Matching a specified electronic permittivity among crystals that contain calcium

Using VASP and PBEsol, the electronic permittivity is calculated for candidates from a set of 12 crystals that contain calcium, one at a time, until a value within 0.1 of 4.4 is found. Values of band gap for all candidates are available from earlier calculations and are given in the table.

| candidate | band gap (eV) |
|---|---|
| Rb2Ca2SbAs (P4mm) | 1.47 |
| BaCaTi2O6 (Fm-3m) | 1.78 |
| Ca6As3Br2Cl (P31m) | 1.74 |
| Ca2CdC3N6 (C2/m) | 2.93 |
| SrCaO2 (R-3m) | 3.24 |
| CaMg3Se4 (Pm-3m) | 1.48 |
| Ca2SbI (P3m1) | 1.55 |
| Ca2AsBr (P3m1) | 1.77 |
| Ca2PBr (R-3m) | 1.42 |
| SrCaTi2O6 (Fm-3m) | 1.83 |
| Ca2TiSnO6 (R3) | 3.17 |
| Ca2MgS3 (P-3m1) | 2.33 |

For crystals that contain calcium, earlier results indicate that band gap and electronic permittivity mostly move in opposite directions: a larger band gap goes with a lower electronic permittivity. This relation is used to select candidates.

The search begins with CaMg3Se4, which gives 6.7. Since the value exceeds the target, the search moves to a larger band gap. Ca2TiSnO6, at 3.17 eV, gives 4.4. This crystal is the one sought, and the search ends.